## Matching a given minimum direct gap among crystals of two elements

This section searches 11 crystals of two elements for one whose minimum direct gap is 5.62 eV, within 0.30 eV. Each candidate is calculated separately with DSH in VASP. The structures used here had been relaxed previously with a separate method, HSE06. Known values of the mean atomic mass for all candidates are given in the table.

\begin{tabular}{lr}
\hline
candidate & mean atomic mass (u) \\
\hline
MgS (P4\_2/mnm) & 28.2 \\
ZnS (P6\_3mc) & 48.7 \\
ZrO2 (P4\_2/nmc) & 41.1 \\
MgSe (P4\_2/mnm) & 51.6 \\
MgTe (P4\_2/mnm) & 76.0 \\
AlSb (zinc blende) & 74.4 \\
SiO2 (P6\_3/mmc) & 20.0 \\
SiC (zinc blende) & 20.0 \\
SiO2 (C222\_1) & 20.0 \\
In2O3 (R-3c) & 55.5 \\
CdTe (wurtzite) & 120.0 \\
\hline
\end{tabular}

Previous results for crystals of two elements show mean atomic mass and minimum direct gap varying in opposite directions in most cases, those with a higher mean atomic mass having a smaller minimum direct gap. This was used to direct the search.

The search begins with SiC, which gives 6.01 eV. Since the result is too high, MgS is chosen next for its higher mean atomic mass of 28.2 u. Its calculated value is 5.46 eV. This crystal is therefore the one sought.